Screening crystals of space group P4/mmm for a target formation energy

The aim here is to find which of 14 crystals of space group P4/mmm has a formation energy of -1.657 eV/atom within 0.100 eV/atom, calculating the formation energy with PBE in Quantum ESPRESSO for one candidate at a time. Each candidate's mean atomic mass, available before the search, appears in the table below.

```
candidate,mean atomic mass (u)
MnFe5Co4,57
Ba2TaFeO6,61
Cs3Ag2Cl5,79
LaYSc2O6,41
NbCo2Ir,101
Co2AgIr,104
TaIn6Mo,121
Ba2TaSnO6,67
CuAu,130
LiLaTi2O6,34
La2PtSiO6,60
NbMo3,95
KNaAu2,114
Cs3Na2Cl5,62
```

For crystals of space group P4/mmm, previous results indicate that the formation energy is mostly higher when the mean atomic mass is higher, and the search made use of this.

Starting with Ba2TaSnO6, the calculation yields -2.534 eV/atom.

Being too low, the result leads to NbMo3, a candidate with a higher mean atomic mass of 95 u. Its calculation gives -0.081 eV/atom.

Drawing a straight line through the last two points gives a mean atomic mass of roughly 77 u for the target, and the nearest remaining candidate, Cs3Ag2Cl5 (79 u), yields -1.200 eV/atom.

Taken together, the results so far and the rule guiding the search place the sought crystal at a mean atomic mass between 67 u and 79 u. None of the untried candidates falls in that interval, so the search ends here without a match. The nearest result was that of Cs3Ag2Cl5, at -1.200 eV/atom.